At which strain along [0001] under uniaxial stress does GePb2C (R3m) have a uniaxial stress of 0.57 GPa? A deviation of up to 0.10 GPa is accepted. The search uses PBEsol calculations run in VASP 6.6.1. Calculations can be performed at -1.5, -0.75, +0.75 and +1.5 % and at no other setting.

The first run is made at +1.5 %. It gives 1.01 GPa. Status: the value is too high. Known relation: more stretching needs more tensile stress. Next setting: -0.75 %. Result: -0.57 GPa. Drawing a straight line through the last two runs puts the target at about +0.87 %. The run is made at +0.75 %, as close as possible. It gives 0.52 GPa. The condition is fulfilled. No further runs are needed.